Search over biaxial strain in the (010) plane for a target strain normal to the plane of Co5Re3 (Pmm2)

At which biaxial strain in the (010) plane does the strain normal to the plane of Co5Re3 (Pmm2) reach 0.783 %, within 0.200 %? Calculations with PBEsol in VASP are used to find it. The available settings are -2.4, -1.2, +1.2 and +2.4 %, and runs at any other setting are not possible.

The search begins at +2.4 %, which gives −1.712 %. The search moves to −1.2 %, because the value is too low and a crystal that is stretched in a plane usually gets thinner across it. At −1.2 % the result is 0.865 %. That meets the target of 0.783 %. Search complete.